Finding the strain along [001] under uniaxial stress that gives Zn3HgTeS3 (Cm) a chosen transverse strain

This section looks for the strain along [001] under uniaxial stress at which Zn3HgTeS3 (Cm) has a transverse strain of 0.22 %. A deviation of 0.04 % is allowed. The calculations use MACE-MPA-0 in MACE. The set of possible settings is -1.5, -0.75, +0.75 and +1.5 %, and no others can be run.

The first run, at +0.75 %, gives -0.22 %.

So far the result is too low. Since a crystal that is stretched in one direction usually shrinks across it, the next setting should be -0.75 %. The run with -0.75 % gives 0.22 %. The target of 0.22 % is met within the tolerance. The search took two runs.